Dependence of the density of MnCoPt2 (Pmmm) on strain along [100] under uniaxial stress

At which strain along [100] under uniaxial stress does MnCoPt2 (Pmmm) attain a density of 16.19 g/cm³, within 0.01 g/cm³? The question was addressed by a series of PET-OMat-S calculations in UPET. Runs can be carried out at -3.6, -2.4, -1.2 and 0 % and at no other settings.

Starting at 0 % gave 16.04 g/cm³. It is known that stretching a crystal usually lowers its density. Because the current value is too low, −1.2 % was chosen next, and it yielded 16.11 g/cm³. A straight line through the last two runs reaches the target at about −2.6 %. The nearest available setting, −2.4 %, gave 16.19 g/cm³. The target of 16.19 g/cm³ is thereby met within the tolerance, and the search was stopped.